**Screening crystals of space group R-3m by linear thermal expansion coefficient at 300 K**

Among 11 crystals of space group R-3m, we look for a linear thermal expansion coefficient at 300 K of 14.83 ×10⁻⁶/K within 0.90 ×10⁻⁶/K, computing each candidate with PET-OMAD-S in UPET.

For each candidate, the Debye temperature is known from earlier calculations. The table lists these values.

```
candidate  elastic Debye temperature (K)
Mg2PI                              303.4
Li3In2                             272.0
K4HgP2                             169.9
Li3Ga2                             388.9
Li3Al2                             588.0
BaZn                               177.9
ZrAl2B6                            907.0
Ir                                 415.1
LiGaO2                             614.7
Sr2IN                              254.9
TiTa2B6                            736.7
```

Among crystals of space group R-3m, a higher Debye temperature has mostly gone together with a smaller linear thermal expansion coefficient at 300 K in earlier results, and the search makes use of this. For BaZn, the first candidate, we obtain a linear thermal expansion coefficient at 300 K of 22.45 ×10⁻⁶/K. The result lies above the target. We move to a higher Debye temperature and choose Li3Ga2 (388.9 K), which yields 30.02 ×10⁻⁶/K. The rule of thumb fails for Li3Ga2, so more than the Debye temperature matters here. We go on with the search. To lower the result, we pick TiTa2B6, whose Debye temperature is higher at 736.7 K. The calculation gives 6.81 ×10⁻⁶/K. From a linear estimate through the last two points, the target lies at a Debye temperature of about 616.5 K. LiGaO2, at 614.7 K, comes closest and returns 14.77 ×10⁻⁶/K. The calculation for LiGaO2 gives 14.77 ×10⁻⁶/K, which lies within the tolerance. The search ends after four runs.